For CaCl2 (single layer), the question is which biaxial strain in its plane gives a mean nearest-neighbour distance of 2.741 Å, to within 0.002 Å. It is answered with r2SCAN calculations in VASP 6.6.1. Calculations are restricted to -1.2, 0, +1.2 and +2.4 %, with no values in between.

First run: 2.752 Å at 0 %. So far the value is too high. It is known that stretching a crystal usually moves its atoms apart. Accordingly, -1.2 % is tried next and gives 2.741 Å. That is close enough to 2.741 Å, and the search finishes here.